The runs below seek the pressure at which K2GaBO4 (F-43m) has a maximum zone-centre phonon frequency without LO shift of 1065.14 cm⁻¹, within 4.00 cm⁻¹. All of them were carried out with r2SCAN in VASP. Because runs are possible only at 0, 2.5, 5 and 7.5 GPa, any setting outside this list lies beyond what the data set can address.

At 0 GPa, the starting point, the calculation yields 1038.80 cm⁻¹. The search began at one end of the settings, where the result turned out too low. Only one direction was left open after that, and the following run, at 2.5 GPa, gave 1067.32 cm⁻¹. With this the search was complete, since the result is within the tolerance. Between the runs, exactly 1065.14 cm⁻¹ would correspond to about 2.31 GPa, as estimated by interpolation.